Which of 10 crystals that contain germanium has a density of 10.71 g/cm³, within 0.30 g/cm³? The density is calculated with PBEsol in the unnamed plane-wave code, one candidate at a time. Known values of mean atomic mass for the candidates are listed below.

```json
[
  {"candidate": "Si2GeSn", "structure": "R3m", "mean atomic mass (u)": 61.9},
  {"candidate": "Ca3GeN", "structure": "Pm-3m", "mean atomic mass (u)": 41.4},
  {"candidate": "Sr2LiGe3", "structure": "Pnnm", "mean atomic mass (u)": 66.7},
  {"candidate": "LiYGe", "structure": "P6_3mc", "mean atomic mass (u)": 56.2},
  {"candidate": "Pt5Si3Ge2", "structure": "P4/mmm", "mean atomic mass (u)": 120.5},
  {"candidate": "NbW4Si7Ge3", "structure": "Cm", "mean atomic mass (u)": 82.9},
  {"candidate": "W2Si3Ge", "structure": "Amm2", "mean atomic mass (u)": 87.4},
  {"candidate": "Ge3Sn", "structure": "C2/m", "mean atomic mass (u)": 84.1},
  {"candidate": "ZnAg2GeTe4", "structure": "I-4", "mean atomic mass (u)": 108.0},
  {"candidate": "WMoSi2Ge2", "structure": "P4mm", "mean atomic mass (u)": 80.2}
]
```

In earlier results for crystals that contain germanium, the mean atomic mass and the density mostly rise together: a higher mean atomic mass comes with a higher density. The search uses this.

1. Starting with LiYGe, the result is 4.80 g/cm³.
2. A value below the target calls for a higher mean atomic mass. The choice is W2Si3Ge, whose mean atomic mass is 87.4 u, and its result is 10.56 g/cm³.

The target was 10.71 g/cm³. This crystal meets it within the tolerance, so the search stops here.